**Share of Bi replaced by Sb required for a target lattice parameter a in BiS2 (C2/m)**

This search determines the share of Bi replaced by Sb that gives BiS2 (C2/m) a lattice parameter a of 15.8194 Å within 0.0200 Å. Each run is a rev-vdW-DF2 calculation in VASP. The available settings are limited to 0, 25, 50, 75 and 100 %.

Starting at 0 %, the result is 15.9063 Å. The first run used the setting at one end of the range. Its value was too high. Only settings on one side are left, so 50 % is next. It gives 15.7055 Å. Fitting a straight line to the last two results puts the target near 22 %. The run is made at 25 %, the nearest available setting, giving 15.8186 Å. With this result the target of 15.8194 Å is met within the tolerance, after three runs in total.